## Finding the biaxial strain in the (0001) plane that gives GaInP2 (P3m1) a wanted density

At which biaxial strain in the (0001) plane does the density of GaInP2 (P3m1) reach 4.34 g/cm³, within 0.01 g/cm³? We answer this with MACE-MPA-0 calculations in MACE 0.3.16. Only the settings -1.6, -0.8, 0, +0.8 and +1.6 % are available for runs.

The search begins at +0.8 %, which gives 4.25 g/cm³.
So far the result is too low. We know that stretching a crystal usually lowers its density, so we move to 0 % and get 4.29 g/cm³.
Draw a straight line through the last two results: it hits the target near -1.00 %. The nearest setting we can use is -0.8 %, and it gives 4.34 g/cm³.
This is within the tolerance, so the search stops here.